To find where the density of SiGe2SnO8 (Cmmm) comes to 5.973 g/cm³, within 0.008 g/cm³, we vary the strain along [010] under uniaxial stress and calculate each setting with r2SCAN in VASP. Only the settings -1.6, -0.8, 0, +0.8 and +1.6 % are available for calculation.

The first run, at -0.8 %, gives 6.093 g/cm³. So far the result is too high, and physics points the way: stretching a crystal usually lowers its density. The search therefore tries 0 % and obtains 6.056 g/cm³. Fitting a straight line to the last two runs, we expect the target at about +1.79 %. The run at +1.6 %, the nearest setting, returns 5.978 g/cm³. That is within the tolerance, so the search stops here.